This part of the work searches over strain along [1-100] under uniaxial stress for Y2GaInO6 (P-6m2) until its uniaxial stress matches −1.6 GPa to within 0.3 GPa, using PBEsol calculations in VASP. For now, the set of settings we can run is limited to -2, -1, +1 and +2 %.

At +2 %, the starting point, the result is 3.0 GPa. So far the result is too high. Since more stretching needs more tensile stress, we moved to +1 % next, and that gave 1.5 GPa.

Following a straight line through the last two runs, the target should be near −1.1 %. At −1 %, the nearest setting available, we get −1.5 GPa. That is within the tolerance, so the search ends here after three runs.